### Searching crystals that contain selenium for a target maximum zone-centre phonon frequency without LO shift

The aim is to find, among 11 crystals that contain selenium, one whose maximum zone-centre phonon frequency without LO shift is 209 cm⁻¹ to within 5 cm⁻¹. Each candidate is calculated in turn with PBE+D4, using VASP 6.6.1.

The mean atomic mass of each candidate is known beforehand and is shown below.

| candidate | structure | mean atomic mass (u) |
|---|---|---|
| Hg2TeSe | P-4m2 | 151.9 |
| In2TeSe | R3m | 109.1 |
| Bi2Se3 | R-3m | 131.0 |
| Al2SeS | P-6m2 | 41.2 |
| BaAg2Se2 | I4/mmm | 102.2 |
| In2SeS | P-6m2 | 85.2 |
| Zn2TeSe | P-4m2 | 84.3 |
| Cd2TeSe | P-4m2 | 107.8 |
| HgSe | zinc blende | 139.8 |
| GaInSe3 | R3m | 84.3 |
| ZnCdSe2 | P3m1 | 83.9 |

Past results for crystals that contain selenium point the way: a higher mean atomic mass has mostly come with a lower maximum zone-centre phonon frequency without LO shift, and the choice follows from that.

First up is GaInSe3, with a maximum zone-centre phonon frequency without LO shift of 286 cm⁻¹. The value lies above the target, and In2TeSe, whose mean atomic mass of 109.1 u is higher, is tried next. The result is 207 cm⁻¹. This crystal meets the requirement, which finishes the search after two runs.